Finding the right pressure for a chosen lattice parameter a in CdTe (wurtzite)

The question here is which pressure brings the lattice parameter a of CdTe (wurtzite) to 4.584 Å, within 0.003 Å. We answer it with vdW-DF-cx calculations in SIESTA. Only 0, 0.5, 1, 1.5 and 2 GPa are available as settings for the runs.

The first run, at 1 GPa, gives 4.566 Å. With the current value too low, we can use a simple physical fact. Pressure usually shortens the lattice parameters. Following this, the search moves to 0 GPa and obtains 4.601 Å. The linear estimate from the last two runs is about 0.49 GPa. The nearest setting to that is 0.5 GPa, and the run there gives 4.584 Å. This is close enough to the target of 4.584 Å, and the search stops.

All of the runs mentioned so far are collected below, in the order they were done.

```
pressure (GPa)	a (Å)
1	4.566
0	4.601
0.5	4.584
```